# Finding the thickness of a film with (001) faces at which BaSe (rock salt) reaches a target band gap

Which thickness of a film with (001) faces gives BaSe (rock salt) a band gap of 2.286 eV, within 0.010 eV? Runs with r2SCAN+D3(BJ) in GPAW 26.7.0 are carried out until this is settled. Only the settings 6.7, 10, 13.3 and 16.7 Å can be used in the calculations.

The run at 16.7 Å serves as a starting point and gives 2.245 eV.

An extreme setting was tried first. Its result falls short of the target, which leaves settings on one side only. Next: 13.3 Å, with 2.279 eV.

Since this is within the tolerance, the search is complete.